I want to find the biaxial strain in the (001) plane at which Al2GaAs3 (Imm2) has a mean nearest-neighbour distance of 2.477 Å, to within 0.001 Å. The runs use PBEsol in GPAW. For reference, the settings that can be run are 0, +1, +2 and +3 %. Values in between cannot be computed directly.

The first run, at 0 %, gives 2.461 Å.
The value so far is too low. Since stretching a crystal usually moves its atoms apart, the next run moves to +2 %, which gives 2.477 Å.
This meets the target of 2.477 Å within the tolerance, which ends the search.